### Tuning the density of MnNi2Sn (Heusler) through the biaxial strain in the (111) plane

The question is at which biaxial strain in the (111) plane the density of MnNi2Sn (Heusler) reaches 8.829 g/cm³, within 0.010 g/cm³. It is answered by MACE-MPA-0 calculations in MACE. Runs may be carried out at -2.25, -1.5, -0.75 and 0 %, and at no other settings.

A first run at −2.25 % gives 8.909 g/cm³.

It is known that stretching a crystal usually lowers its density. With the current value too high, the search was therefore moved to −0.75 %, which gave 8.746 g/cm³.

The linear estimate from the last two runs is about −1.51 %. At −1.5 %, the closest setting available, 8.830 g/cm³ is obtained.

Since the tolerance is satisfied, the search stops at this point, after three runs.